Finding the strain along [110] under uniaxial stress that gives Sr2MoO4 (I4/mmm) a chosen density

The aim is a density of 5.837 g/cm³ for Sr2MoO4 (I4/mmm), within 0.005 g/cm³, and the setting to vary is the strain along [110] under uniaxial stress. Each run is a PBEsol calculation in Quantum ESPRESSO 7.5. Keep in mind that the only settings I am able to compute are -2.4, -1.2, 0, +1.2 and +2.4 %.

Starting at −1.2 %, I find 5.812 g/cm³. I have a value that is too low. Because stretching a crystal usually lowers its density, the next setting to try is −2.4 %, and it yields 5.834 g/cm³. This is close enough to the target of 5.837 g/cm³, and the search ends after two runs.